Which of 11 crystals that contain indium has a band gap of 1.90 eV, within 0.06 eV? To find out, the band gap is calculated with LAK in VASP for one candidate at a time. As a starting point, the volume per atom of each candidate is taken from earlier calculations and shown in the table.

| candidate | structure | volume per atom (Å³) |
|---|---|---|
| In3Pd8Sb | P-6m2 | 18.1 |
| InAgO2 | R-3m | 15.4 |
| InPt3 | Cu3Au type | 17.0 |
| AlInBi2 | P-4m2 | 37.8 |
| YGaIn4N6 | P3 | 15.7 |
| AlGaIn2N4 | Cm | 13.5 |
| In2SbP | R3m | 31.8 |
| AlIn3N4 | P3m1 | 14.7 |
| In2O3 | R-3c | 13.1 |
| Y2ScInN4 | I-4m2 | 13.8 |
| GaIn3N4 | P-4m2 | 15.0 |

Within crystals that contain indium, earlier results show the band gap mostly falling as the volume per atom rises, so that a larger volume per atom points to a smaller band gap. This guides the selection.

We begin with AlGaIn2N4, which gives 1.42 eV. With the last value too low, In2O3 is taken next, as its volume per atom (13.1 Å³) is smaller. The calculation yields 1.88 eV. This crystal is the one sought, and the search ends after two runs.